This record follows a search through 9 films that contain lutetium for a surface energy of 1.119 J/m², within 0.050 J/m². Each candidate is calculated in turn with MACE-MPA-0, using MACE.

The table below lists the mean nearest-neighbour distance of each candidate, taken from earlier calculations.

```
candidate        crystal structure    film  mean nearest-neighbour distance (Å)
LuNi2B2C(100)               I4/mmm   3.4 Å                                1.833
LuN(001)                 rock salt   9.4 Å                                2.288
LuB2(11-20)                 P6/mmm   9.6 Å                                2.035
LuScO3(001)                   C2/m   5.9 Å                                2.093
LuGaO3(001)                   C2/m   6.0 Å                                1.903
LuNbO4(001)                   P2_1  10.7 Å                                2.026
Lu2Si3N4O3(100)            P-42_1m   7.6 Å                                1.736
Li2LuMg(110)               Heusler  12.5 Å                                2.999
LuNi4P2(001)              P4_2/mnm   3.5 Å                                2.280
```

Earlier results for films that contain lutetium show that those with a larger mean nearest-neighbour distance mostly have a lower surface energy. This guides the choice of the next candidate.

Starting with LuNi4P2(001), we obtain 1.732 J/m².

The result lies above the target, so the search moves to a larger mean nearest-neighbour distance. Li2LuMg(110), at 2.999 Å, gives 0.721 J/m².

Since the value falls short of the target, LuN(001) was taken next because of its smaller mean nearest-neighbour distance of 2.288 Å. The result is 1.120 J/m².

The search therefore ends with this crystal.